Here we search for the biaxial strain in the (001) plane that brings the volume per atom of SnSiO4 (Cmmm) to 10.169 Å³ within 0.010 Å³, using rigid-ion Morse in LAMMPS 22 Jul 2025. Our choice is restricted to -0.75, 0, +0.75 and +1.5 %, because these are the only settings at which a run can be done.

Our first calculation is at 0 %. It gives 10.081 Å³. So far the result is too low. We know that stretching a crystal usually gives it more volume, and this tells us which side to move to. The next setting is +1.5 %, and it gives 10.275 Å³.

From the last two runs, a straight line suggests +0.68 %. We take the nearest available setting, +0.75 %, and obtain 10.176 Å³. This matches the target of 10.169 Å³ within the tolerance, so the search stops after three runs.